Question: which of the 8 crystals that contain tin reaches an effective electron mass of 0.333 mₑ, within 0.008 mₑ? It is answered by calculating one candidate at a time with SCAN in GPAW.

From earlier calculations, the candidates have the band gaps shown in the table.

\begin{tabular}{lrr}
\hline
candidate & structure & band gap (eV) \\
\hline
HfSnO3 & cubic perovskite & 2.12 \\
SiSn3O8 & R-3 & 2.14 \\
SnSiO4 & F-43m & 3.82 \\
SiSn & zinc blende & 0.74 \\
CsSnBr3 & cubic perovskite & 0.67 \\
SnSiO4 & Cmmm & 3.09 \\
SnC & zinc blende & 0.93 \\
MgSn2SeS2 & I4/mmm & 0.70 \\
\hline
\end{tabular}

Among crystals that contain tin, a larger band gap has mostly gone with a larger effective electron mass in earlier results, so the search uses this as a guide. For SiSn3O8, the first candidate, the calculation gives 0.214 mₑ. Below the target: a larger band gap is needed, and SnSiO4 (Cmmm), at 3.09 eV, gives 0.298 mₑ. Drawing a straight line through the last two results gives a band gap of about 3.49 eV for the target. Next, then, is SnSiO4 (F-43m) (3.82 eV), with 0.501 mₑ. Final answer: not found. The search aimed at 0.333 mₑ and was guided by a rule which, with the results in hand, puts the required band gap between 3.09 eV and 3.82 eV. Every untried candidate lies outside this range. Over the three runs, the closest result was 0.298 mₑ, for SnSiO4 (Cmmm).